Biaxial strain in the (001) plane and the density of SrClF (P4/nmm)

Goal: find the biaxial strain in the (001) plane at which the density of SrClF (P4/nmm) reaches 4.028 g/cm³, within 0.009 g/cm³. Calculations with PBEsol in VASP 6.6.1 are used to answer this. Only -2.4, -1.2, 0, +1.2 and +2.4 % are available as settings for the runs.

A first run is made at 0 % and gives 4.075 g/cm³.

Result too high at this point. It is known that stretching a crystal usually lowers its density. Following that, +1.2 % was tried and gave 4.030 g/cm³.

Close enough to 4.028 g/cm³. Done after two runs.